The question is which biaxial strain in the (100) plane brings the density of HfWO5 (Pm) to 7.278 g/cm³, within 0.010 g/cm³. Calculations with PBE in VASP answer it. The available settings are 0, +1, +2 and +3 %. No others can be run.

Starting at +3 % yields 7.190 g/cm³.

The value so far is too low. It is known that stretching a crystal usually lowers its density. This points to +2 %. The run there gave 7.272 g/cm³.

The result lies within the tolerance. No further runs are needed.